The goal is a lattice parameter b of 5.74 Å, within 0.01 Å, for Rb2TaNbO6 (Pmm2). The setting to adjust is the pressure, and each run uses PBE in SIESTA. You may choose from 0, 5, 10 and 20 GPa, and no other settings are possible.

At 10 GPa, the first run gives 5.67 Å. So far the result is too low, and it is known that pressure usually shortens the lattice parameters. The search therefore continues with 5 GPa and obtains 5.74 Å. With this, the result is within the tolerance and we stop after two runs.